# Search for a given maximum zone-centre phonon frequency without LO shift among crystals that contain oxygen

For 13 crystals that contain oxygen, the maximum zone-centre phonon frequency without LO shift is calculated successively with rev-vdW-DF2 in CP2K 2026.2 until one is found with a value of 684 cm⁻¹, within 9 cm⁻¹.

The table below lists the volume per atom of every candidate, taken from earlier calculations.

```
candidate,structure,volume per atom (Å³)
SrHfO3,cubic perovskite,13.877
HfO2,I4_1/amd,13.753
SrZrO3,cubic perovskite,14.493
RbLuO2,R-3m,18.621
TiO2,I4_1/amd,11.549
MgTiO3,R-3,10.522
LuAgO2,R-3m,15.737
ZrO2,I4_1/amd,14.433
HfSnO4,Cmmm,12.590
ZrHfO4,P-4m2,11.103
Ca2SiO4,I4/mmm,10.813
SrTiO3,cubic perovskite,12.114
WO3,ReO3 type,13.727
```

In crystals that contain oxygen, a larger volume per atom has usually been associated with a lower maximum zone-centre phonon frequency without LO shift. This observation, limited to crystals that contain oxygen, guides the order in which candidates are examined.

For SrHfO3, the first candidate, the maximum zone-centre phonon frequency without LO shift is found to be 558 cm⁻¹.

This result is too low, so a crystal with a smaller volume per atom is taken next: MgTiO3, whose volume per atom is 10.522 Å³. It gives 686 cm⁻¹.

With this value the search is complete, as this crystal meets the requirement.